Selection of a crystal with a target mean nearest-neighbour distance from crystals that contain zirconium

To find which of 13 crystals that contain zirconium has a mean nearest-neighbour distance of 2.8205 Å within 0.0400 Å, calculations with MACE-MPA-0 in MACE were carried out candidate by candidate.

The following table gives the known mean atomic mass of every candidate.

```
candidate           mean atomic mass (u)
ZrHf2SiO8 (P-4m2)                  50.36
ZrWMo (Imma)                      123.67
ZrWS4 (P222_1)                     67.22
ZrSn3S8 (R-3m)                     58.65
ZrHf3 (Pmm2)                      156.67
Y2ZrO5 (Cmcm)                      43.63
Zr2TiSnO8 (I-42m)                  39.75
Ca2ZrSnO6 (P4/mmm)                 38.61
ZrN (WC type)                      52.62
Zr6SiGeO16 (C2)                    37.67
Zr2HfGeSe8 (Pmm2)                  88.78
ZrCr2MoN4 (P3m1)                   43.40
ZrSiO4 (I4_1/amd)                  30.55
```

The selection was guided by earlier results for crystals that contain zirconium, in which a higher mean atomic mass is mostly accompanied by a larger mean nearest-neighbour distance. First, Ca2ZrSnO6 was calculated, yielding a mean nearest-neighbour distance of 2.2120 Å. This result is too low, so a candidate with a higher mean atomic mass was taken next: ZrWMo, with a mean atomic mass of 123.67 u. It gave 2.8479 Å. This crystal is thus the one that was looked for, and no further candidates were calculated.